Find the strain along [001] under uniaxial stress at which ZnSnP2 (I-42d) has a volume per atom of 22.671 Å³, within 0.010 Å³. The runs use r2SCAN in the unnamed code. Runs are possible only at -0.8, 0, +0.8 and +1.6 %.

Start at 0 %: the result is 22.600 Å³.

The value is too low. We know that stretching a crystal usually gives it more volume, so +0.8 % is the setting to try, and it yields 22.665 Å³.

This is within the tolerance, and the search stops here, after two runs.